Here we search 9 crystals of space group P4_2/mnm that contain oxygen for a maximum zone-centre phonon frequency without LO shift of 780.96 cm⁻¹, allowing 10.00 cm⁻¹. The calculations use PET-MAD-S 1.6 in UPET and treat one candidate at a time. The following table gives the bulk modulus for each candidate, as obtained in earlier calculations.

| candidate | bulk modulus (GPa) |
|---|---|
| ZnO | 138 |
| HfO2 | 223 |
| SiO2 | 289 |
| CdO | 96 |
| TiO2 | 216 |
| ZrO2 | 206 |
| MgO | 114 |
| GeO2 | 237 |
| SnO2 | 201 |

Among crystals of space group P4_2/mnm that contain oxygen, a higher bulk modulus has mostly gone together with a higher maximum zone-centre phonon frequency without LO shift in earlier results. This helps us decide which candidate to try next.

1. We begin with SnO2, which gives 758.69 cm⁻¹.
2. We are below the target, and a crystal with a higher bulk modulus comes next: TiO2, at 216 GPa. Its result is 781.48 cm⁻¹.

That matches the target of 780.96 cm⁻¹, so this is the crystal we wanted, and the search is complete after two runs.